This section describes a search for the biaxial strain in the (001) plane that brings the minimum optical phonon frequency of NbMo (Cmmm) to 172.8 cm⁻¹, within a tolerance of 0.5 cm⁻¹. All runs used MACE-MPA-0 in MACE. The setting can take only the values -3, -2, -1 and 0 %, and no other values were available for the calculations.

At 0 %, the first calculation yields 175.4 cm⁻¹. Because the first run was made at an extreme setting and its value came out too high, the search can move in one direction only. With −1 %, the result is 172.6 cm⁻¹. This is within the tolerance of the target, and the search ends here. By interpolation between the runs, the exact value of 172.8 cm⁻¹ corresponds to about −0.93 %.